**Finding the strain along [100] under uniaxial stress at which W3MoO12 (P4/mmm) reaches a target density**

Which strain along [100] under uniaxial stress gives W3MoO12 (P4/mmm) a density of 6.44 g/cm³, allowing 0.01 g/cm³? The answer comes from calculations with PBEsol, run in VASP. Runs can only be done at -3, -2, -1 and 0 %. Nothing in between is available.

We start at 0 % and obtain 6.33 g/cm³. We know that stretching a crystal usually lowers its density. With the value so far too low, the next setting to try is -1 %. It gives 6.39 g/cm³. Joining the last two results by a straight line gives about -1.8 % for the target. At -2 %, the nearest setting, the result is 6.44 g/cm³. That is close enough to the target of 6.44 g/cm³, so the search stops here after three runs.